The search concerns 15 films with (11-20) faces. The aim is to find one with an ionisation energy of 5.088 eV ± 0.100 eV, calculating the candidates one at a time with HSE06 in VASP. All structures had been relaxed with PBEsol before these calculations.

The band gap of each candidate is known from earlier calculations and is listed below.

| candidate | crystal structure | film | band gap (eV) |
|---|---|---|---|
| BaLiBi(11-20) | P-6m2 | 12.1 Å | 0.445 |
| In2AsP(11-20) | R3m | 6.3 Å | 1.035 |
| Zn2TeSe(11-20) | P3m1 | 6.2 Å | 3.005 |
| GaAlAs2(11-20) | P3m1 | 4.0 Å | 2.628 |
| Ga4InP5(11-20) | R3m | 5.9 Å | 1.037 |
| CsRb3CuIrC4(11-20) | P3m1 | 5.5 Å | 0.500 |
| Si3Ge2Sn(11-20) | P3m1 | 8.1 Å, H-capped | 1.826 |
| LiAgCl2(11-20) | R3m | 6.0 Å | 4.364 |
| Mg4TeSeS2(11-20) | P3m1 | 8.4 Å | 3.361 |
| Cd3TeSeS(11-20) | P3m1 | 8.7 Å | 2.279 |
| ScInTeS(11-20) | – | 7 Å, Te at the surface | 1.397 |
| In3SbAs2(11-20) | P3m1 | 4.4 Å | 1.979 |
| InTlS2(11-20) | R-3m | 3.8 Å | 2.623 |
| Si5Sn(11-20) | P3m1 | 7.9 Å, H-capped | 1.816 |
| Mg3ZnO4(11-20) | R-3m | 4.5 Å | 2.084 |

The choice is guided by earlier results for films with (11-20) faces. In these, a larger band gap mostly accompanies a higher ionisation energy.

For the first candidate, CsRb3CuIrC4(11-20), the calculated ionisation energy is 1.410 eV. A value below the target calls for a larger band gap. The choice is Mg4TeSeS2(11-20), whose band gap is 3.361 eV, and its result is 6.342 eV. A straight line through the two most recent points reaches the target at a band gap of roughly 2.634 eV. The nearest candidate left is GaAlAs2(11-20), at 2.628 eV, and its result is 6.085 eV. This is too high, so a crystal with a smaller band gap is next: Si5Sn(11-20), with 1.816 eV. It gives 5.099 eV. This crystal is the one sought, and the search ends.